**Picking a crystal with a given formation energy from crystals of space group Cm that contain sulfur**

Which of these 11 crystals of space group Cm that contain sulfur reaches a formation energy of −0.63 eV/atom (within 0.02 eV/atom)? We check one candidate after another with PBE+D3(BJ) calculations in Quantum ESPRESSO. We already have the mean atomic mass for each candidate, so we list it here:

| candidate | mean atomic mass (u) |
|---|---|
| GaAuSeS | 94.4 |
| Bi2Sb2TeSe3S2 | 109.0 |
| Al2GaSe2S | 52.3 |
| AlGaInSe2S | 66.9 |
| Bi2Sb2Te3S3 | 114.0 |
| BiSb2AsTe4S2 | 110.2 |
| Bi2Sb2TeSe4S | 113.7 |
| Bi2Sb2Te4SeS | 128.3 |
| In4Te2SeS | 103.2 |
| GaIn3Se3S | 85.4 |
| GaInSeS | 73.9 |

Earlier results for crystals of space group Cm that contain sulfur show that those with a higher mean atomic mass mostly have a higher formation energy. We use that to pick the next candidate. Starting with Bi2Sb2TeSe3S2, we get −0.29 eV/atom. That is too high. The next candidate, AlGaInSe2S, has a lower mean atomic mass (66.9 u) and gives −0.63 eV/atom. This crystal meets the target of −0.63 eV/atom within the tolerance, and the search ends.